The search for a specified ionisation energy among films with (001) faces

Using PBEsol in VASP, we calculate the ionisation energy of one candidate after another from 13 films with (001) faces until one comes within 0.10 eV of 4.53 eV. Earlier calculations give the band gap for every candidate, as set out in the following table.

```
candidate      crystal structure                     film  band gap (eV)
MgSn2O5(001)                Cmcm                    5.1 Å          0.205
AgAsO2(001)                   C2                   18.9 Å          2.238
PbF2(001)             P2_12_12_1                   16.1 Å          4.068
Na2Li3F5(001)                  –  10 Å, Na at the surface          5.677
Ag2SeO4(001)                Fddd                   15.7 Å          0.429
SrZnO2(001)                 Pnma                    5.6 Å          2.269
GeSnO4(001)               P2_1/c                    7.4 Å          0.916
Mg2ZnO3(001)                Immm                    4.5 Å          0.400
MgO(001)               rock salt                   16.8 Å          3.741
SrNiO2(001)                 Cmcm                    7.4 Å          0.198
MgS(001)               rock salt                   12.9 Å          2.703
Cu2S(001)               P4_32_12                   13.0 Å          0.939
MgF2(001)                   Pa-3                    9.9 Å          5.573
```

Among films with (001) faces, a larger band gap has mostly gone together with a higher ionisation energy in earlier results, and this is used to choose among the candidates.

For the first candidate, Mg2ZnO3(001), the ionisation energy comes out at 3.89 eV. That is too low, so the next candidate is a crystal with a larger band gap: Cu2S(001), whose band gap is 0.939 eV. It gives 4.57 eV. This is the crystal that was sought, so the search stops after two runs.